Target: a density of 3.706 g/cm³ for MgSiAs2 (I-42d), within 0.009 g/cm³. Setting: biaxial strain in the (100) plane. Method: PBEsol in GPAW. Calculations are available only at -4.5, -3, -1.5 and 0 %.

The first run, at 0 %, gives 3.588 g/cm³. So far the value is too low. The next setting is -3 %, chosen because stretching a crystal usually lowers its density. It gives 3.705 g/cm³. The target is reached within the tolerance. In total, two runs were made.